## Crystals of space group P6_3/mmc screened by band gap

Among 10 crystals of space group P6_3/mmc, one is sought whose band gap lies within 0.1 eV of 1.0 eV. Each candidate is calculated in turn with LAK in VASP 6.6.1.

The candidates and their volume per atom, as obtained in earlier calculations, are set out below.

| candidate | volume per atom (Å³) |
|---|---|
| ZrMoN2 | 11.3 |
| Cr2AlC | 11.1 |
| CsCdBr3 | 35.5 |
| CsCaBr3 | 37.2 |
| NaNbSe2 | 21.1 |
| ScN | 13.8 |
| TaC | 13.4 |
| VC | 10.8 |
| YScO3 | 13.9 |
| NbC | 13.7 |

Within crystals of space group P6_3/mmc, the volume per atom and the band gap have so far tended to rise together, those with a larger volume per atom mostly having a larger band gap. This informs the selection. The search starts with YScO3, which gives 3.7 eV. The result exceeds the target. The next candidate therefore has a smaller volume per atom: VC (10.8 Å³), which gives 0.0 eV. Estimate (straight line through the last two results): volume per atom about 11.6 Å³. Nearest remaining: ZrMoN2 (11.3 Å³). Result: 0.0 eV. This is too low, so a crystal with a larger volume per atom is taken next: ScN, with 13.8 Å³. It gives 1.1 eV. This crystal meets the target of 1.0 eV, which concludes the search after four runs.